Here the question is which of 9 crystals of space group P-43m that contain tin reaches a longitudinal speed of sound of 4.525 km/s, within 0.090 km/s. The candidates are calculated with PBEsol in GPAW, one at a time. The following table shows the volume per atom of the candidates, as found in earlier calculations.

| candidate | volume per atom (Å³) |
|---|---|
| Hf4Ni4GeSn3 | 17.8 |
| K4SnS4 | 29.7 |
| Si3Sn5 | 28.7 |
| Cs4SnS4 | 36.9 |
| Hf4Ni4Ge3Sn | 16.8 |
| SiGe4Sn3 | 26.5 |
| Si5Sn3 | 25.0 |
| Rb4SnS4 | 33.0 |
| Ge5Sn3 | 27.1 |

For crystals of space group P-43m that contain tin, a larger volume per atom has mostly gone together with a lower longitudinal speed of sound in earlier results. We use this to decide which candidate to try.

Our first choice is Si5Sn3, and its longitudinal speed of sound turns out to be 5.502 km/s. Too high. K4SnS4, with a larger volume per atom of 29.7 Å³, comes next. It yields 3.561 km/s. A straight line through the last two results puts the target at a volume per atom of about 27.4 Å³. Of the remaining candidates, Ge5Sn3 comes nearest, with 27.1 Å³, and gives 4.282 km/s. A linear estimate from the two most recent results suggests a volume per atom of roughly 26.2 Å³. The closest candidate left is SiGe4Sn3, at 26.5 Å³, which yields 4.486 km/s. Since the result lies within the tolerance of the target, this is the crystal we were searching for.